# Screening crystals that contain copper by volume per atom

We search 9 crystals that contain copper for one with a volume per atom of 11.98 Å³, within 0.50 Å³. Each candidate is calculated in turn with PBE+U in VASP.

The known mean atomic mass of each candidate is given in the following table.

| candidate | mean atomic mass (u) |
|---|---|
| CuBr (zinc blende) | 71.72 |
| Co5CuO8 (R-3m) | 34.73 |
| Gd6Cu16Ge7 (Fm-3m) | 85.13 |
| MnCr2Cu3O6 (C2/m) | 37.13 |
| Eu4Ga8In8Cu3 (P4/mmm) | 98.91 |
| CoCuF3 (R-3c) | 35.89 |
| Gd3Cu3Bi4 (I-43d) | 149.83 |
| CrCu8O6 (P6_3cm) | 43.76 |
| SrNiCuF6 (P-31c) | 35.98 |

In earlier results for crystals that contain copper, a higher mean atomic mass usually came with a larger volume per atom. The search makes use of this.

First we calculate Co5CuO8 and obtain 9.80 Å³.

Since the value is too low, we move to CrCu8O6, which has a higher mean atomic mass (43.76 u). The result is 12.76 Å³.

A linear estimate from the last two results places the target near a mean atomic mass of 41.38 u. The closest remaining candidate is MnCr2Cu3O6, with 37.13 u. It gives 11.71 Å³.

This crystal meets the target of 11.98 Å³, so the search stops after three runs.